The question here is which of 8 crystals that contain fluorine has a lattice thermal conductivity at 300 K of 8.6 W/(m K), within 0.2 W/(m K). We calculate the lattice thermal conductivity at 300 K one candidate at a time, with PET-OMAD-S in UPET 0.3.1. From earlier calculations, the Debye temperature of every candidate is already known:

```
candidate  structure  elastic Debye temperature (K)
SrF2        fluorite                            376
CaF2        fluorite                            511
GaF3            R-3c                            449
Ca3CdF8        Pm-3m                            433
CaCd3F8        Pm-3m                            335
CaCdF4        P4/mmm                            377
NaF        rock salt                            476
CdF2        fluorite                            301
```

Among crystals that contain fluorine, a higher Debye temperature has mostly gone with a higher lattice thermal conductivity at 300 K in earlier results, and the search uses this to choose candidates.

For NaF, the first candidate, we get 12.6 W/(m K).

The result is above the target. Next is CaCdF4, whose Debye temperature is lower at 377 K, and it comes out at 3.6 W/(m K).

Going by a straight line through the last two points, the target should sit at a Debye temperature of about 432 K. The best match still available is Ca3CdF8, with 433 K. Its result is 4.2 W/(m K).

Below target. Going to a higher Debye temperature, we calculate GaF3 (449 K) and get 8.7 W/(m K).

Since the value is within the tolerance, this is the crystal the search was meant to find.